## Locating a desired volume per atom among crystals of space group P6_3/mmc

Calculations with r2SCAN in GPAW 26.7.0, performed for one candidate at a time, were used to find which of 13 crystals of space group P6_3/mmc has a volume per atom of 21.5 Å³, within 0.5 Å³. Known values of the mean atomic mass for all candidates are given in the following table.

| candidate | mean atomic mass (u) |
|---|---|
| LiHg3 | 152 |
| Ta3Al3C5 | 62 |
| Ta4AlC3 | 98 |
| Ag | 108 |
| TiMoN2 | 43 |
| C | 12 |
| ScTaN2 | 63 |
| Zr2InSi | 81 |
| Ga2InAu2 | 130 |
| BaHCl | 58 |
| MgMoN2 | 37 |
| ScAuSn | 120 |
| MgS2 | 29 |

Guided by earlier results for crystals of space group P6_3/mmc, candidates were chosen on the basis that a higher mean atomic mass mostly goes with a larger volume per atom among them.

1. Starting with TiMoN2, we obtain a volume per atom of 9.8 Å³.
2. Next, Ga2InAu2 was chosen for its higher mean atomic mass of 130 u, since the previous value was too low. It yields 20.2 Å³.
3. Following the linear estimate of about 141 u for the mean atomic mass, the next candidate was LiHg3 (152 u), which yields 21.6 Å³.

Accordingly, this is the crystal being sought, found after three runs.